## Search over biaxial strain in the (001) plane for a target volume per atom in Mg3Al4 (C2/m)

Search log for Mg3Al4 (C2/m): which biaxial strain in the (001) plane gives a volume per atom of 17.9 Å³, with a tolerance of 0.1 Å³? Each point is an LDA calculation in the unnamed plane-wave code. Of all possible settings, only -1, 0, +1 and +2 % can be used in a run.

Run 1, at 0 %, comes out at 18.1 Å³.

With the value too high and the fact that stretching a crystal usually gives it more volume, −1 % is the next setting to run. It yields 17.9 Å³. Close enough to 17.9 Å³. Done after two runs.